The task is to find a crystal with a surface energy of 0.93 J/m² among 12 films with (001) faces that contain oxygen. A result within 0.05 J/m² counts. We run rigid-ion Morse in LAMMPS 22 Jul 2025, one candidate at a time. Earlier calculations give the mean nearest-neighbour distance of each candidate. They are listed below.

| candidate | crystal structure | film | mean nearest-neighbour distance (Å) |
|---|---|---|---|
| MgZn2O3(001) | Immm | 9.0 Å | 2.03 |
| ScAlO3(001) | C2/m | 12.8 Å | 1.89 |
| GeO2(001) | rutile | 5.8 Å | 1.73 |
| Ge2SnO6(001) | C2/c | 5.3 Å | 1.79 |
| Mg2ZnO3(001) | C2/m | 5.7 Å | 1.99 |
| ZrSiO4(001) | I4_1/a | 8.0 Å | 1.72 |
| MnO(001) | rock salt | 13.3 Å | 2.22 |
| Ba2ZrO4(001) | I4/mmm | 13.4 Å | 2.30 |
| ZrTiO4(001) | P2/c | 7.6 Å | 1.94 |
| Al4GeO8(001) | C2/m | 22.7 Å | 1.75 |
| Ba2SnO4(001) | I4/mmm | 13.4 Å | 2.27 |
| CaO(001) | rock salt | 4.8 Å | 2.39 |

Among films with (001) faces that contain oxygen, a larger mean nearest-neighbour distance mostly goes with a lower surface energy. This guides our choice.

Candidate one is Ba2ZrO4(001), with a result of 0.62 J/m². Since the value is too low, a crystal with a smaller mean nearest-neighbour distance is chosen next. This is MnO(001), with 2.22 Å, and it gives 0.96 J/m². This crystal meets the target, 0.93 J/m², and we stop after two runs.